**Finding a target Debye temperature among crystals that contain tantalum**

To find a crystal with a Debye temperature of 530 K, within 10 K, candidates from a set of 15 crystals that contain tantalum are calculated one by one. The calculations use PET-OMat-S in UPET 0.3.1.

Below, the candidates are listed with their mean atomic mass, which did not need to be calculated for the search.

| candidate | structure | mean atomic mass (u) |
|---|---|---|
| TaNbCo9W | R3m | 82.34 |
| Ti2TaRu3 | P4/mmm | 96.65 |
| TaVN2 | P-6m2 | 64.98 |
| TaWSi2C4 | P3m1 | 58.63 |
| Ta2WMoN4 | Amm2 | 87.21 |
| Ta3Nb3C5N | C2 | 74.64 |
| TiTaWC3 | I4mm | 74.78 |
| Ta3NbC4 | P4/mmm | 85.47 |
| TaNb2V3N6 | P-6 | 50.30 |
| TiTaN2 | Imm2 | 64.21 |
| TaW5N6 | Pm | 98.68 |
| ZrTa3Si4 | Pm | 93.30 |
| Ta2NiO6 | Cmmm | 57.40 |
| Ta2VW3C6 | Cm | 86.37 |
| TaCo | CsCl type | 119.94 |

Among crystals that contain tantalum, earlier results suggest that the Debye temperature mostly falls as the mean atomic mass rises. The search uses this to choose the next candidate.

First, ZrTa3Si4 is calculated. Its Debye temperature is 426 K. To bring the result up, the search picks a crystal with a lower mean atomic mass: Ta3Nb3C5N (74.64 u). It gives 527 K. Ta3Nb3C5N gives 527 K, which meets the target of 530 K. In all, two runs were made.